At what share of Sc replaced by Al does the volume per atom of YSc4GaN6 (C2) reach 11.5 Å³, within 0.1 Å³? Calculations with PBE in the unnamed plane-wave code were used to find out. Bear in mind that we can only look at 0, 25, 50 and 100 %, since those are the settings for which runs can be done here.

Starting from 100 %, the first result is 9.8 Å³. The first run sat at one end of the available settings and its value came out too low. That leaves only the settings on one side, so the next run uses 50 %, which gives 10.9 Å³. From the last two runs, a linear estimate places the target at about 23 %. At 25 %, the closest available setting, the result is 11.5 Å³. That meets the target within the tolerance, which ends the search after three runs.

For reference, here are the runs from this entry in the order in which they were done.

```
share replaced (%)  volume per atom (Å³)
100                                  9.8
50                                  10.9
25                                  11.5
```